The search covers 11 crystals of four elements, with the aim of finding a volume per atom of 10.71 Å³ (tolerance 0.20 Å³). Candidates were calculated one after another with revTPSS in VASP.

The candidates and their known values of mean atomic mass are given in the table below.

```
candidate           mean atomic mass (u)
AlGa3InSb5 (R3m)                   95.98
SrAl2PbO6 (P4/mmm)                 44.48
Hf2SiGeO8 (I-4m2)                  48.81
Li2TaVO6 (R-3)                     34.18
ScAlGa2O6 (R3)                     30.74
ZrTiPb2O6 (P4mm)                   64.95
Mg4SiSnO8 (P3m1)                   26.57
MnFeNiPd (P4mm)                    68.97
CaMoPb2O6 (Fm-3m)                  64.64
TiTaNbAl5 (P4/mmm)                 57.08
LaYAl2O6 (I-42m)                   37.78
```

Within crystals of four elements, earlier results link a higher mean atomic mass to a larger volume per atom in most cases. The candidates were chosen on this basis.

1. For ZrTiPb2O6, the first candidate, the calculated volume per atom is 13.60 Å³.
2. Too high. Moving to a lower mean atomic mass, the next candidate is Hf2SiGeO8 (48.81 u), which yields 11.24 Å³.
3. A straight line through the last two points reaches the target at a mean atomic mass of about 45.19 u. Among the candidates not yet calculated, SrAl2PbO6 (44.48 u) is closest and yields 10.82 Å³.

With this result within the tolerance, the search is complete. It required three runs.